Which thickness of a film with (100) faces gives SiO2 (rutile) an electron affinity of 4.111 eV? A deviation of up to 0.010 eV is accepted. The electron affinity is calculated with PBEsol in VASP 6.6.1. The choice of setting is limited to 6.3, 8.4, 10.5 and 12.6 Å.

At 8.4 Å, the result is 4.008 eV.
That is too low. One run does not show which way to go, so we try 12.6 Å. This gives 3.917 eV.
The result moved away from the target, so we reverse and try 6.3 Å. This gives 4.111 eV.
Close enough to the target of 4.111 eV. The search ends after three runs.